# Strain along [1-100] under uniaxial stress required for a target band gap in BN (P6_3/mmc)

BN (P6_3/mmc): the strain along [1-100] under uniaxial stress is sought at which the band gap equals 3.37 eV within 0.01 eV. Runs use LDA in GPAW 26.7.0. The available settings are limited to -1.5, 0, +1.5 and +3 %.

The search begins at 0 %, with a result of 3.32 eV.

Since the value is too low and a single run gives no direction, the next run is at -1.5 %. Result: 3.37 eV. This meets the target of 3.37 eV within tolerance, so no further runs are needed.